Na9Sn4 (Cmcm): vary biaxial strain in the (001) plane until the density is 2.966 g/cm³ (tolerance 0.008 g/cm³). Calculated with PET-MAD-S 1.6 using UPET. Runs are available only at 0, +1, +2 and +3 %.

Initial setting +2 %, result 3.020 g/cm³. The result is too high, and stretching a crystal usually lowers its density. That points to +3 %, which was run next and gives 2.965 g/cm³. This is within the tolerance around the target of 2.966 g/cm³, so the search ends here after two runs.